**Which of the crystals of space group P2_1 has the wanted formation energy**

The goal is to find which of 10 crystals of space group P2_1 has a formation energy of -0.3051 eV/atom, within 0.0200 eV/atom. The formation energy is calculated with PBEsol in GPAW, one candidate at a time.

Each candidate has a known mean atomic mass. These values are given below.

| candidate | mean atomic mass (u) |
|---|---|
| Pt2SiGe | 122.7 |
| Pd2SiGe | 78.4 |
| Pd2TeSe3 | 96.2 |
| TiPtSiGe | 85.9 |
| Ir2SbAsS2 | 107.5 |
| Ni2SiGe | 54.5 |
| Na5AlSe2S2 | 36.4 |
| CoNiSi2 | 43.4 |
| Na3PSe2S2 | 40.3 |
| Pt2Bi3Sb | 189.8 |

Earlier results for crystals of space group P2_1 show a trend. Those with a higher mean atomic mass mostly have a higher formation energy. We use this to guide the choice.

I started with Na5AlSe2S2. The calculation gives -1.1119 eV/atom. Since the value is too low, the search moves to a higher mean atomic mass. The next candidate is Pt2Bi3Sb, with 189.8 u. It gives -0.3073 eV/atom. This crystal meets the target. No further candidates need to be checked.